# Finding the pressure that gives Si3GeC2 (P3m1) a target mean nearest-neighbour distance

This search asks which pressure gives Si3GeC2 (P3m1) a mean nearest-neighbour distance of 2.03 Å, within 0.01 Å. The calculations are done with r2SCAN in the unnamed plane-wave code. Runs can be done at 0, 5, 10, 15 and 20 GPa, but not at any setting in between or beyond.

A first calculation at 15 GPa yields 1.99 Å. So far the value is too low. Since pressure usually brings the atoms closer together, the next setting to try is 10 GPa, which gives 2.01 Å.

A linear estimate from the last two runs points to about 5.0 GPa. We use 5 GPa, the nearest setting we can run, and obtain 2.04 Å. This result is close enough, so no further runs are needed.

The runs discussed so far are summarised below in the order they were done.

<table>
<tr><th>pressure (GPa)</th><th>mean nearest-neighbour distance (Å)</th></tr>
<tr><td>15</td><td>1.99</td></tr>
<tr><td>10</td><td>2.01</td></tr>
<tr><td>5</td><td>2.04</td></tr>
</table>